## Minimum direct gap of KI (rock salt) as a function of pressure

At which pressure does the minimum direct gap of KI (rock salt) come to 6.7 eV, within 0.1 eV? Runs with G0W0@PBE in ABINIT 10.8.3 were made to find out. The crystal structures had been relaxed with r2SCAN beforehand. Only the settings 0, 2, 4, 6 and 8 GPa were available for the runs.

The search began at 6 GPa, which gave 6.5 eV.

Too low so far. One run alone could not show the direction, and a second was made at 4 GPa, with 6.4 eV.

A linear estimate from the last two runs put the target at about 10.0 GPa. The run was made at 8 GPa, the nearest available, and gave 6.7 eV.

With this the target was reached within the tolerance. The search took three runs in total.